# The share of Ga replaced by Al needed for a chosen volume per atom in GaBN2 (R3m)

The question is at which share of Ga replaced by Al the volume per atom of GaBN2 (R3m) reaches 8.81 Å³, within 0.02 Å³. We answer it with PET-OMat-S calculations in UPET. Only 0, 33.3, 66.7 and 100 % are possible settings for a run here.

The first calculation is at 33.3 %, and it gives 8.64 Å³. Too low, and with a single point the direction is unclear. A second run at 100 % gives 8.34 Å³. The result moved away from the target, so the next run is at 0 %, the other way: 8.80 Å³. That lands within the tolerance around the target 8.81 Å³, and we stop.